Looking for the right Debye temperature among crystals of three elements

We are looking for a crystal with a Debye temperature of 194 K, within 20 K, among 10 crystals of three elements. The Debye temperature of each candidate is calculated with PET-OMat-S in UPET 0.3.1, one by one. Earlier calculations already give the mean nearest-neighbour distance of each candidate, as listed below.

```
candidate,mean nearest-neighbour distance (Å)
Al4NiCu3 (Pmmm),2.530
LiNiP (Pnma),2.354
Zn5HgS6 (P3m1),2.372
NiCuRu2 (R-3m),2.583
Pb3SeS2 (P2/m),3.024
SiSn6Pb5 (P1),2.843
Mg3Ag2Se4 (P-43m),2.663
Nb3CN2 (Immm),2.187
In4Au3Sn2 (P-3m1),2.899
Ga2InN3 (P-3m1),2.188
```

Previous results give us a rule of thumb for crystals of three elements. When their mean nearest-neighbour distance is larger, their Debye temperature is mostly lower, and this guides the choice.

Zn5HgS6 goes first, and its Debye temperature comes out at 307 K. That is too high, so the next pick has a larger mean nearest-neighbour distance: Al4NiCu3, at 2.530 Å. It gives 325 K. So Al4NiCu3 went the wrong way. The rule of thumb does not always hold, and the mean nearest-neighbour distance is only part of the picture. With the value too high, Mg3Ag2Se4 is tried next for its larger mean nearest-neighbour distance of 2.663 Å. Result: 187 K. So this is the crystal we set out to find, and it took three runs to get there.